# Screening crystals that contain copper for a chosen value of formation energy

Among 9 crystals that contain copper, we look for one whose formation energy is −0.45 eV/atom, allowing 0.02 eV/atom. Each candidate's formation energy is calculated in turn using PBE in GPAW.

Each candidate has already had its mean nearest-neighbour distance calculated, and these earlier results are summarised below.

| candidate | structure | mean nearest-neighbour distance (Å) |
|---|---|---|
| CuSn | NiAs type | 2.64 |
| CuBiTeSe | Pmc2_1 | 2.54 |
| CuRu3 | Pmm2 | 2.61 |
| TiCuRu2 | P4/mmm | 2.62 |
| NbCu | P4/mmm | 2.76 |
| InCuSn | P3m1 | 2.72 |
| CaCuTeO | Pmmm | 2.40 |
| GaCuTeSe | Cc | 2.49 |
| CuAgSn2 | P-6m2 | 2.69 |

Since earlier results for crystals that contain copper show that a larger mean nearest-neighbour distance mostly comes with a higher formation energy, we choose the next candidate with this in mind. The search starts with TiCuRu2, for which the result is −0.16 eV/atom. Since the result is above the target, we turn to a crystal with a smaller mean nearest-neighbour distance, namely GaCuTeSe (2.49 Å). It gives −0.38 eV/atom. The linear estimate from the last two results is a mean nearest-neighbour distance of roughly 2.45 Å. Among those left, CaCuTeO, at 2.40 Å, is nearest, and its calculation gives −0.70 eV/atom. After three runs, the search stops without finding the crystal it was meant to find. The rule behind the search and the values obtained so far place the wanted mean nearest-neighbour distance between 2.40 Å and 2.49 Å, but no remaining candidate has a mean nearest-neighbour distance in that range. Of the crystals computed, GaCuTeSe came closest, with −0.38 eV/atom.